## Determination of the biaxial strain in the (110) plane that yields a prescribed volume per atom in AlP (zinc blende)

At which biaxial strain in the (110) plane does the volume per atom of AlP (zinc blende) come to 21.207 Å³, within 0.040 Å³? This is determined below with GFN1-xTB in tblite 0.8.0. The settings considered here are restricted to -3, -2, -1 and 0 %.

At 0 %, a value of 21.495 Å³ is obtained.

It is known that stretching a crystal usually gives it more volume. With the current value too high, the calculation was therefore repeated at -2 %, which yielded 20.937 Å³.

From a straight line through the two most recent results, the target is expected at about -1.0 %. The run is made at -1 %, the nearest available setting, and gives 21.212 Å³.

The result is therefore sufficiently close to the target of 21.207 Å³, and no further runs were needed.